A value of the pressure is sought for which InB7N8 (Cmm2) has a band gap of 2.37 eV, within 0.01 eV. The band gap is calculated with LDA using CP2K. The geometries used here had been relaxed with rev-vdW-DF2. Runs are limited to the following settings: 0, 2, 4 and 8 GPa.

The initial run is carried out at 4 GPa and gives 2.39 eV. The value is above the target, and the direction of change is not yet known, so 8 GPa is tried next. It gives 2.37 eV. Agreement with the target within the tolerance is reached, and the search is closed, two runs having been made.